Finding the strain along [001] under uniaxial stress that gives Ba3SrO4 (Pm-3m) a chosen minimum direct gap

The aim is to find the strain along [001] under uniaxial stress for which Ba3SrO4 (Pm-3m) has a minimum direct gap of 2.112 eV, with a tolerance of 0.005 eV. Each run is a calculation with PBE in FLEUR. Keep in mind that runs exist for 0, +1.5, +3 and +4.5 % only.

The search begins with a run at 0 %. The result is 2.194 eV.

The first run was made at an extreme setting, and the result was above the target. Only one side of the range is left to try. With +1.5 % the value is 2.158 eV.

Drawing a straight line through the last two results, we expect the target at about +3.4 %. The run at +3 %, the nearest setting we can use, gives 2.127 eV.

We are closer but not yet there, so the next run goes further, to +4.5 %, and gives 2.102 eV.

The closest result is 2.102 eV, obtained with +4.5 %. That setting and its neighbour form the pair +3 % and +4.5 %, whose results bracket 2.112 eV without either falling within the tolerance. A straight line between them meets the target at approximately +3.9 %.